Finding the thickness of a film with (11-20) faces that gives MgCdS2 (R-3m) a chosen surface energy

The aim is to find the thickness of a film with (11-20) faces at which the surface energy of MgCdS2 (R-3m) reaches 0.903 J/m², within 0.005 J/m². Calculations with PET-MAD-S 1.6 in UPET answer this. Runs could be carried out at 3.8, 7.6, 11.4 and 15.2 Å and at no other setting.

The search begins at 7.6 Å, which gives 0.838 J/m². The result lies below the target. To find the direction, a second run follows at 3.8 Å, giving 0.624 J/m². The search must go the other way. The run at 15.2 Å gives 0.902 J/m². The result meets the target of 0.903 J/m² within the tolerance. No further run is needed, and the search ends after three runs.